For LiCdAs (half-Heusler), the band gap is to reach 0.51 eV, within 0.01 eV. The thickness of a film with (110) faces needed for this is found with PBE calculations in Quantum ESPRESSO 7.5. The calculations cover only the settings 4.5, 6.7, 8.9 and 11.2 Å.

At 11.2 Å, the first run gives 0.36 eV. Too low a result at the end of the range leaves only one direction open. The first run gave such a result. The next run therefore uses 8.9 Å. It yields 0.51 eV. That is within the tolerance, so no further run is needed.